### A search among crystals that contain sulfur for a crystal with a given density

Among 11 crystals that contain sulfur, we seek one whose density equals 4.5 g/cm³ within 0.2 g/cm³. The density is computed with r2SCAN in the unnamed code, for a single candidate per run. For every candidate, the mean atomic mass is known beforehand. It is given in the following table.

| candidate | structure | mean atomic mass (u) |
|---|---|---|
| Sn4Te2SeS | P4/mmm | 105.1 |
| Nb4SeS3 | P-6m2 | 68.3 |
| Cd4SO3 | Pm-3m | 66.2 |
| Ge3SnS8 | C2 | 49.4 |
| Li8Se3SO16 | P1 | 20.7 |
| Zn3SiS | P3m1 | 51.3 |
| Zn6Se5S | R3 | 68.3 |
| NaCuH2S2 | C2 | 25.4 |
| K4GeCS6 | P-62m | 36.1 |
| Zn2AlAgSe2S2 | Fmm2 | 61.0 |
| BaSrNi2S6 | P-3m1 | 53.5 |

For crystals that contain sulfur, earlier results indicate that the density is mostly higher when the mean atomic mass is higher. The next candidate is chosen with this in mind.

1. Run 1: Zn6Se5S, which gives 5.1 g/cm³.
2. We are above the target and go to a lower mean atomic mass: the calculation for Zn2AlAgSe2S2, with a mean atomic mass of 61.0 u, yields 4.6 g/cm³.

That meets the target of 4.5 g/cm³, so the search stops with this crystal.